How to find the share of Zn replaced by Cd that gives MgZn4O5 (Cm) a wanted lattice parameter c

Using PBEsol in the unnamed code, we calculate the lattice parameter c of MgZn4O5 (Cm) at several settings of the share of Zn replaced by Cd, looking for the one that gives 8.4077 Å within 0.0400 Å. Runs are available at 0, 25, 50, 75 and 100 % and at no other settings.

To begin, we try 25 %. The result is 8.0730 Å. That is too low. With one run we cannot yet tell which way to go, so we try 75 % next and get 8.4164 Å. This lies within the tolerance, so we are done.